This search looked among 8 crystals that contain thallium for one with a density of 4.508 g/cm³, within 0.100 g/cm³. Candidates were calculated one after another using LDA in VASP 6.6.1.

The table below gives the known mean atomic mass of each candidate.

| candidate | structure | mean atomic mass (u) |
|---|---|---|
| TlCu2S2 | I4/mmm | 79 |
| TlS | rock salt | 118 |
| TlCuF6 | Fm-3m | 48 |
| TlCl | rock salt | 120 |
| NaTlS2 | P-4m2 | 73 |
| GaTl | rock salt | 137 |
| SrTl | CsCl type | 146 |
| YTl | rock salt | 147 |

Among crystals that contain thallium, a higher mean atomic mass mostly went with a higher density in earlier results, and the search made use of this.

1. TlCl was taken as the first candidate. Its density was 6.678 g/cm³.
2. Since the value was too high, NaTlS2 was calculated next, as its mean atomic mass of 73 u was lower. The result was 4.561 g/cm³.

The value was within the tolerance, so this crystal was taken as the result of the search.